Picking from crystals of space group R3m that contain carbon by volume per atom

The aim is a crystal with a volume per atom of 16.81 Å³, within 0.40 Å³, chosen from 9 crystals of space group R3m that contain carbon. Candidates are calculated one by one with AM05 in SIESTA. Each candidate comes with a known mean atomic mass, given in this table.

```
candidate   mean atomic mass (u)
HfSi4Ge4C                   59.3
GeSnC12                     24.0
SiC                         20.0
SiGe5C2                     51.9
Ga2Au2C3                    81.3
Ti3VWC5                     43.8
SrAg4TeC                    94.1
GeSn5C4                     71.4
Si6Ge3PbC4                  45.8
```

Among crystals of space group R3m that contain carbon, a higher mean atomic mass has mostly gone with a larger volume per atom in earlier results, so I let that steer the search. Starting with SiC, I get 10.54 Å³. That is too low, so I turn to a crystal with a higher mean atomic mass: SiGe5C2, at 51.9 u. It gives 17.01 Å³. The result lies within the tolerance of the target, which makes this the crystal I wanted.